Finding the biaxial strain in the (0001) plane that gives Li2TaNbO6 (R3) a target strain normal to the plane

Target: a strain normal to the plane of 1.456 % ± 0.100 % for Li2TaNbO6 (R3). The setting varied is biaxial strain in the (0001) plane, and each run is a SevenNet-l3i5+D3(BJ) calculation in SevenNet. The available settings are limited to -2, -1, +1 and +2 %.

Run 1 is at +2 % and gives -1.336 %. The current value is too low, and a crystal that is stretched in a plane usually gets thinner across it. The search therefore continued with -1 %, which produced 0.695 %. A straight line through the last two runs reaches the target at about -2.1 %. The nearest available setting is -2 %, which gives 1.394 %. The result falls within the tolerance, which completes the search.